Matching a target surface energy within films with (010) faces that contain silver

Calculations with SevenNet-0 in SevenNet are used, one candidate at a time, to find which of 8 films with (010) faces that contain silver reaches a surface energy of 0.61 J/m², allowing 0.02 J/m². Values of the mean nearest-neighbour distance from earlier calculations are available for all candidates and are shown below.

| candidate | crystal structure | film | mean nearest-neighbour distance (Å) |
|---|---|---|---|
| Al5Cu4Ag(010) | Cm | 6.1 Å | 2.501 |
| ZnGaAgSe3(010) | Cm | 8.0 Å | 2.448 |
| Na3Ag2F5(010) | Immm | 7.3 Å | 2.367 |
| Al3Ag(010) | C2/m | 8.9 Å | 2.692 |
| BaAg2SnS4(010) | I222 | 10.7 Å | 2.542 |
| Cu2AgSn(010) | P2_1/m | 9.0 Å | 2.686 |
| Ag2PdO2(010) | Immm | 4.5 Å | 2.153 |
| Ag4GeCS6(010) | Cm | 5.9 Å | 2.134 |

Earlier results for films with (010) faces that contain silver point to a tendency for the surface energy to be higher when the mean nearest-neighbour distance is larger, and the search makes use of this.

Starting with Na3Ag2F5(010), the calculation gives 0.25 J/m². As the result is too low, the search moves to a larger mean nearest-neighbour distance and takes BaAg2SnS4(010) (2.542 Å), which comes out at 0.18 J/m². The rule of thumb fails for BaAg2SnS4(010), whose result lies further from the target than before. Evidently the mean nearest-neighbour distance is not the only factor, and the search proceeds. Since the result lies below the target, the next candidate should have a larger mean nearest-neighbour distance. The crystal Al3Ag(010), with 2.692 Å, gives 0.61 J/m². This result lies within the tolerance, and the crystal is the one sought.